### Setting the density of states near the Fermi level of LuYZrTa (Pmm2) by means of the biaxial strain in the (001) plane

This section determines the biaxial strain in the (001) plane at which LuYZrTa (Pmm2) has a density of states near the Fermi level of 1.045 states/eV per atom, to within 0.006 states/eV per atom, using r2SCAN calculations in VASP 6.6.1. I could run the calculations only at the following settings: -2.25, -1.5, -0.75 and 0 %.

At -0.75 %, the first calculation yielded 0.997 states/eV per atom. The value was too low. Since one run alone does not indicate the direction, a second run followed at 0 %, giving 0.963 states/eV per atom. From a straight line through the previous two runs, I estimated about -1.81 %. The nearest setting available was -1.5 %, where the value came out as 1.043 states/eV per atom. The result meets the target of 1.045 states/eV per atom within the tolerance, which ended the search after three runs.